The question is which pressure gives Si2GeSnC2 (Imm2) a volume per atom of 14.8 Å³, within 0.1 Å³. It was answered by calculations with LAK in VASP. Calculations are available only at the following settings: 0, 3, 6 and 9 GPa.

A first calculation at 0 GPa yields 15.5 Å³. The value so far is too high. Since pressure lowers the volume per atom, the next setting to try is 3 GPa, which gives 15.1 Å³. From the last two runs, a linear estimate places the target at about 5.2 GPa. At 6 GPa, the closest available setting, the result is 14.8 Å³. The search is finished: the result lies within the tolerance, reached in three runs.